This memo reports a search among 15 films with (001) faces that contain silver for one with a surface energy of 1.017 J/m², to within 0.090 J/m². Candidates are calculated one after another with r2SCAN using the unnamed code. Known values of the mean nearest-neighbour distance, from earlier calculations, are as follows.

```
candidate     crystal structure    film  mean nearest-neighbour distance (Å)
AgCl(001)             rock salt  16.6 Å                                 2.75
Ag2CO3(001)              P2_1/m   9.8 Å                                 1.57
Ag2SO3(001)              P2_1/c   4.7 Å                                 1.74
LiAgF4(001)              P2_1/c  12.1 Å                                 1.89
Al3Ag(001)                 P2/c  12.1 Å                                 2.80
KAgSiO3(001)               C2/c   7.5 Å                                 1.88
Ag(001)                     fcc  10.3 Å                                 2.88
Ag2SeO4(001)               Fddd   6.3 Å                                 1.87
CuAgSn(001)              I4/mmm  19.2 Å                                 2.71
Zr2Ag(001)               I4/mmm  17.9 Å                                 3.00
Al5Ag(001)                 P2/m  13.9 Å                                 2.82
Cu2AgSn(001)               Cmcm  11.0 Å                                 2.69
ZrAg(001)                P4/nmm  13.1 Å                                 2.89
AlAg8(001)               I4/mmm   4.1 Å                                 2.77
AgIO4(001)               I4_1/a   8.8 Å                                 1.90
```

Within films with (001) faces that contain silver, the mean nearest-neighbour distance and the surface energy have tended to rise together: those with a larger mean nearest-neighbour distance mostly have a higher surface energy. This informs the choice. The first candidate is Al5Ag(001), and its surface energy comes out as 0.913 J/m². Too low. Moving to a larger mean nearest-neighbour distance, the next candidate is ZrAg(001) (2.89 Å), which gives 2.484 J/m². With the result too high, the search moves to Ag(001), whose mean nearest-neighbour distance is 2.88 Å, a smaller value. It yields 0.985 J/m². Target of 1.017 J/m² met. This crystal is the one the search was after.